In this exercise we ask at which biaxial strain in the (001) plane the strain normal to the plane of Ag2Au3Sn (C2/m) reaches −1.16 %, within 0.20 %. We answer the question with PBEsol calculations in VASP 6.6.1. For this task, the runs have been set up at -2.4, -1.2, +1.2 and +2.4 % and at no other settings.

A first run at −1.2 % gives a value of 1.05 %.

Since the value is too high and a crystal that is stretched in a plane usually gets thinner across it, there is no need to test settings on the other side. The next run, at +1.2 %, produces −1.05 %.

Since the value now falls within the tolerance, no further runs are needed, and the search finishes after two runs.